Which of 13 crystals that contain carbon has a band gap of 4.08 eV within 0.10 eV? To answer this, candidates were calculated one after another using r2SCAN as implemented in the unnamed code. For all candidates, the mean atomic mass is available beforehand, as listed below.

| candidate | structure | mean atomic mass (u) |
|---|---|---|
| TiVC | P4/nmm | 36.94 |
| Ca2C | antifluorite | 30.72 |
| NaLi3C2O6 | P-3m1 | 13.65 |
| Zr3CN2 | P-3m1 | 52.28 |
| GeC | P6_3mc | 42.32 |
| Sn7C | P-43m | 105.37 |
| Mg2C | antifluorite | 20.21 |
| CuCSN | R3m | 30.41 |
| Hf3CN2 | P-3m1 | 95.92 |
| ScGa3C3 | P6_3/mmc | 41.45 |
| Ti3CN2 | P-3m1 | 30.60 |
| NbMo3CN3 | P3m1 | 54.35 |
| SiGe3C4 | Cm | 36.75 |

Previous results for crystals that contain carbon show a general tendency for the band gap to be smaller when the mean atomic mass is higher, and candidates were chosen with this in mind. We began with Hf3CN2, obtaining a band gap of 0.00 eV. This is too low, so a crystal with a lower mean atomic mass was chosen next: NaLi3C2O6, with a mean atomic mass of 13.65 u. It gives 4.03 eV. This is the crystal sought, identified after two runs.